Task: search 13 crystals with the Heusler structure for a bulk modulus of 166 GPa within 9 GPa, running PBE in VASP for one candidate at a time.

Below, volume per atom for each candidate, taken from earlier calculations.

| candidate | volume per atom (Å³) |
|---|---|
| Ta2CoMo | 15.7 |
| Ru2SiAs | 13.7 |
| ScAuHg2 | 20.4 |
| Ta2OsMo | 16.4 |
| Sc2AgAu | 20.0 |
| Li2InPb | 21.2 |
| LiCd2Ru | 17.1 |
| Ti2NbPt | 16.1 |
| MgAlAg2 | 17.3 |
| RuWMo2 | 15.5 |
| Ta2VOs | 15.9 |
| LiMg2Zn | 18.2 |
| ScInCu2 | 16.6 |

Earlier results for crystals with the Heusler structure show volume per atom and bulk modulus mostly moving in opposite directions: a larger volume per atom, a lower bulk modulus. The next candidate is chosen accordingly.

First, ScAuHg2. Its bulk modulus comes out as 87 GPa. This is too low, so a crystal with a smaller volume per atom comes next: LiMg2Zn, with a volume per atom of 18.2 Å³. It gives 41 GPa. LiMg2Zn goes the wrong way, contrary to the rule of thumb. So volume per atom is not the whole story. We go on. Since the value is too low, RuWMo2 follows, its volume per atom being smaller at 15.5 Å³. It yields 274 GPa. By a straight line through the last two points, the target needs a volume per atom near 16.8 Å³. ScInCu2, with 16.6 Å³, is closest among the rest and yields 96 GPa. Linear estimate from the last two results: a volume per atom of about 16.2 Å³. The closest remaining candidate is Ti2NbPt, at 16.1 Å³. It gives 171 GPa. This crystal meets the tolerance and ends the search.